Which of 14 crystals that contain bismuth has a formation energy of −1.1295 eV/atom, within 0.1000 eV/atom? To find out, I calculated the formation energy for one candidate at a time. I used MACE-MPA-0 in MACE. For each candidate, the volume per atom is already known from earlier work. The table shows these values.

| candidate | structure | volume per atom (Å³) |
|---|---|---|
| LaAl4Bi3O12 | Im-3m | 11.1 |
| Sr4Pd8BiSbAs4P2 | I4mm | 21.0 |
| Ba4BiPSe | I4mm | 44.6 |
| Al2BiSb | P-4m2 | 31.4 |
| NaTiSnBiO6 | R3 | 12.7 |
| Al2BiAs | P3m1 | 27.9 |
| Pt3Bi2Se2 | I2_13 | 23.3 |
| K2NbBiO6 | R3 | 16.9 |
| Al4BiAs3O12 | R3m | 11.9 |
| Sc2BiClO4 | P4/mmm | 18.0 |
| Bi2O3 | P-4b2 | 18.9 |
| Co3Bi2Te2 | C2/m | 22.9 |
| BiSbSe4 | Cmmm | 30.9 |
| BiSbTe3 | Immm | 33.4 |

Earlier results for crystals that contain bismuth show a trend. Those with a larger volume per atom mostly have a higher formation energy. We use this to guide the choice.

The first crystal to be calculated is Al2BiAs. It gives −0.1275 eV/atom. The value lies above the target. A crystal with a smaller volume per atom is therefore next. This is Sc2BiClO4, at 18.0 Å³. The result is −2.6255 eV/atom. A linear estimate from the last two results gives a volume per atom of about 23.9 Å³. The closest remaining candidate is Pt3Bi2Se2, at 23.3 Å³. Its result is −0.3310 eV/atom. From the last two results, a straight line points to a volume per atom near 21.5 Å³. Among those left, Sr4Pd8BiSbAs4P2 has the closest value, 21.0 Å³. The calculation gives −0.7397 eV/atom. I drew a straight line through the last two results. It meets the target at a volume per atom of roughly 18.8 Å³. Bi2O3 is nearest to this, with 18.9 Å³, and gives −1.1743 eV/atom. This crystal meets the target. No further candidates need to be checked.